Among 15 crystals that contain oxygen, I looked for one with a mean nearest-neighbour distance of 2.0101 Å within 0.0200 Å, calculating the mean nearest-neighbour distance with SevenNet-0 in SevenNet for one candidate at a time. The table below gives the known mean atomic mass of every candidate.

| candidate | mean atomic mass (u) |
|---|---|
| TiNb3O8 (Cmmm) | 38 |
| PbZrO3 (Pnma) | 69 |
| InAuO2 (P6_3/mmc) | 86 |
| SrGeO3 (cubic perovskite) | 42 |
| BaSrTa2O6 (Amm2) | 68 |
| Au3Pb2Sb3O8 (R32) | 94 |
| TiIrO4 (I-4m2) | 51 |
| Mg3ScAl3In2O12 (Cm) | 30 |
| Li4Mg2SiGeO8 (Pm) | 19 |
| Zn2CdO3 (P3m1) | 49 |
| LuNiAg2O4 (C2/m) | 64 |
| ZrTi2Pb3O9 (P4mm) | 64 |
| ZrSi3O8 (P2/m) | 25 |
| Ba4ZrTi2SnO12 (Pmm2) | 52 |
| TaBiO4 (I4_1/amd) | 76 |

Within crystals that contain oxygen, earlier calculations show that the mean nearest-neighbour distance mostly rises together with the mean atomic mass, such that a higher mean atomic mass means a larger mean nearest-neighbour distance. The search followed this trend.

1. I began with SrGeO3 and found a mean nearest-neighbour distance of 2.0894 Å.
2. With the result too high, I selected Mg3ScAl3In2O12, which has a lower mean atomic mass of 30 u. It yielded 1.9563 Å.
3. Drawing a straight line through the two most recent points, I expect the target at a mean atomic mass of roughly 35 u. I therefore calculated TiNb3O8, whose mean atomic mass of 38 u is the closest left, and obtained 2.0169 Å.

The crystal thus meets the criterion, and the search was complete after three runs.